Search over the share of Ca replaced by Sr for a target density in Ca2ZnN2 (I4/mmm)

For Ca2ZnN2 (I4/mmm), the share of Ca replaced by Sr required for a density of 4.5 g/cm³ within 0.1 g/cm³ is located by successive PBEsol runs in VASP 6.6.1. Calculations are available only at the following settings: 0, 25, 50, 75 and 100 %.

The search starts at 100 %, giving 4.8 g/cm³.

An extreme setting was tried first. Its result was too high, which leaves only the settings on one side of it. Of these, 50 % is run next and gives 4.3 g/cm³.

Taking the last two results as linear gives about 70 % for the target. The nearest available setting is 75 %, with 4.5 g/cm³.

This lies within the tolerance, and the search ends.

For reference, the full set of runs is tabulated below in order of execution.

| share replaced (%) | density (g/cm³) |
|---|---|
| 100 | 4.8 |
| 50 | 4.3 |
| 75 | 4.5 |